This part of the report searches 12 crystals that contain scandium for one with an effective electron mass of 0.42 mₑ, within 0.03 mₑ, and the effective electron mass of each candidate is calculated in turn with PBEsol in FLEUR MaX-R8.1.

The following table summarises the minimum direct gap of each candidate as known from earlier calculations.

| candidate | structure | minimum direct gap (eV) |
|---|---|---|
| Y2ScInN4 | C2/m | 1.37 |
| ScInCu2O4 | C2/m | 1.23 |
| Sc2O3 | R-3c | 4.29 |
| ScAl2N3 | I-4m2 | 2.38 |
| Sc2AlInN4 | I-4m2 | 1.51 |
| YScInN3 | Imm2 | 1.46 |
| ScAl2GaN4 | P2/m | 1.78 |
| ScBiSeO2 | I4mm | 1.99 |
| YScGaN3 | I4mm | 0.62 |
| YScO3 | P3m1 | 4.03 |
| ScAl2In3N6 | P31m | 1.32 |
| Sc3AlN4 | P-43m | 2.45 |

Among crystals that contain scandium, previous results suggest that when the minimum direct gap is larger, the effective electron mass is mostly larger too, so this relation was used to select candidates.

1. Starting with Sc3AlN4, the effective electron mass comes out as 0.48 mₑ.
2. This is too high, so the next candidate should have a smaller minimum direct gap: ScAl2N3, with a minimum direct gap of 2.38 eV, which gives 0.46 mₑ.
3. Because the last result is too high, ScAl2GaN4 was taken next, as its minimum direct gap of 1.78 eV is smaller, and the calculation gives 0.30 mₑ.
4. According to a straight line through the last two results, a minimum direct gap of about 2.23 eV should meet the target. The closest of the remaining crystals is ScBiSeO2, with 1.99 eV, which gives 0.33 mₑ.

After four runs, the search ends without a match. Judging from the results so far and the rule that guided the search, the crystal we are looking for should have a minimum direct gap between 1.99 eV and 2.38 eV, yet none of the candidates still untried falls in that range. The closest result came from ScAl2N3, with 0.46 mₑ.